Finding a crystal with a given Debye temperature among crystals of space group I4/mmm

Which of 12 crystals of space group I4/mmm has a Debye temperature of 261 K, within 7 K? To find out, we calculate the Debye temperature with EAM in LAMMPS, one candidate at a time.

For each candidate, the volume per atom is known from previous calculations. These values are collected here.

| candidate | volume per atom (Å³) |
|---|---|
| Fe2CoNi | 11.368 |
| Fe2CoPd | 12.493 |
| Ni2Pd | 12.380 |
| Ta8Co | 17.288 |
| Fe2CoNi2 | 11.241 |
| Au3Pt5 | 16.642 |
| Au3Pd5 | 15.554 |
| TiAu8 | 17.224 |
| Fe2CoPt | 11.896 |
| CoPd8 | 14.380 |
| Co2NiAg | 12.870 |
| CoCu2 | 11.604 |

Our choice was guided by earlier results for crystals of space group I4/mmm, which show that those with a larger volume per atom mostly have a lower Debye temperature.

Our first choice is Fe2CoNi, with a calculated Debye temperature of 347 K. That is too high. The next candidate should have a larger volume per atom, so we choose CoPd8, with 14.380 Å³, and obtain 302 K. A linear estimate from the last two results points to a volume per atom of roughly 17.124 Å³. Among the crystals not yet calculated, TiAu8 is nearest at 17.224 Å³, and we obtain 161 K. The last two results define a straight line, which meets the target at a volume per atom of about 15.207 Å³. Of the remaining candidates, Au3Pd5 with 15.554 Å³ is nearest to this, and it gives 218 K. At this point the search comes to an end. The rule and the results so far call for a volume per atom between 14.380 Å³ and 15.554 Å³, but every candidate still untried lies outside that range. The closest value obtained was 302 K, for CoPd8.